Using GPAW with PBE, we search for the strain along [1-100] under uniaxial stress at which the minimum direct gap of Zn2SeS (R3m) comes to 1.33 eV within 0.01 eV. The calculations are limited to a fixed set of settings, namely 0, +0.75, +1.5 and +2.25 %.

The search begins at 0 %, with a result of 1.36 eV. Next came +0.75 %, which gave 1.33 eV. It was chosen because the first run, made at the outermost setting, had produced a value that was too high, leaving only the settings on one side. The result falls within the tolerance, which completes the search in two runs.